At which biaxial strain in the (001) plane does the maximum atomic spin moment of Fe4TeSe3 (Pmm2) come to 1.775 μB, within 0.020 μB? This was determined from PBEsol calculations in VASP 6.6.1. Calculations can be carried out at -1, 0, +1 and +2 % only.

Starting at +2 %, the result is 2.076 μB. The first run was made at an extreme of the available settings, and its result was too high. Only settings on one side therefore remain, so +1 % was tried next. This gave 1.975 μB.

A linear estimate from the last two runs puts the target at about -1.0 %. The closest setting available, -1 %, was used and gives 1.766 μB. With this, the tolerance is satisfied and the search was stopped.

For reference, the complete set of runs is given below, in the order in which they were performed.

<table>
<tr><th>strain (%)</th><th>max. spin moment of an atom (μB)</th></tr>
<tr><td>2</td><td>2.076</td></tr>
<tr><td>1</td><td>1.975</td></tr>
<tr><td>-1</td><td>1.766</td></tr>
</table>